## Screening crystals that contain chlorine for a target volume per atom

Question: which of 17 crystals that contain chlorine has a volume per atom of 25.33 Å³, within 0.80 Å³? The volume per atom is calculated for one candidate at a time with PBEsol in VASP.

The mean atomic mass is already known for each candidate:

| candidate | structure | mean atomic mass (u) |
|---|---|---|
| Mg2NCl | R-3m | 24.5 |
| BeCl | P4/nmm | 22.2 |
| LaBi2ClO4 | P4/mmm | 82.0 |
| CaCl2 | rutile | 37.0 |
| CsPbCl3 | P4/mmm | 89.3 |
| NaCl | NiAs type | 29.2 |
| LiCl | rock salt | 21.2 |
| KCl | zinc blende | 37.3 |
| HCl | I4mm | 18.2 |
| LiCl | wurtzite | 21.2 |
| CaPbCl6 | Fm-3m | 57.5 |
| TlCl | rock salt | 119.9 |
| Na2TlCl3 | P-3m1 | 59.5 |
| CsCl | CsCl type | 84.2 |
| NaCl | P4mm | 29.2 |
| LiCl | NiAs type | 21.2 |
| AgBiSCl2 | Cmcm | 84.0 |

Earlier results for crystals that contain chlorine show that a higher mean atomic mass mostly goes with a larger volume per atom. This guides the choice of the next candidate. Starting with LiCl (rock salt), the volume per atom comes out as 16.21 Å³. Being below the target, this result points to a crystal with a higher mean atomic mass. Na2TlCl3, whose mean atomic mass is 59.5 u, gives 25.00 Å³. This crystal is the one sought. Search complete.